The task is to find, among 9 crystals of space group R32 that contain oxygen, a crystal whose band gap is 4.35 eV to within 0.20 eV. I run WC calculations in SIESTA for one candidate after another. Earlier calculations give the volume per atom of each candidate, listed in the table below.

```
candidate  volume per atom (Å³)
LaAl2BiO6                  10.9
HgGeO3                     11.8
AlAg3O3                    14.2
MgSiO3                      8.8
ZnSiO3                      9.0
LiCuBi2O6                  12.8
GaAg3O3                    14.4
CdSiO3                     10.3
Ag3BO3                     12.8
```

I choose the next candidate using a trend from earlier results: in crystals of space group R32 that contain oxygen, a larger volume per atom mostly comes with a smaller band gap.

I begin the search with GaAg3O3 and obtain a band gap of 0.00 eV. The value falls short of the target, so I move to CdSiO3, whose volume per atom of 10.3 Å³ is smaller. The calculation gives 1.61 eV. To bring the value up, I go to a crystal with a smaller volume per atom: MgSiO3 (8.8 Å³). It gives 4.79 eV. The linear estimate from the last two results is a volume per atom of about 9.0 Å³. Among the remaining crystals, ZnSiO3 with 9.0 Å³ is nearest, and its result is 3.32 eV. Here the search comes to an end with no crystal found. Everything I have computed, read together with the rule I followed, points to a volume per atom between 8.8 Å³ and 9.0 Å³. None of the candidates I have left untried lies there. The closest value came from MgSiO3, with 4.79 eV.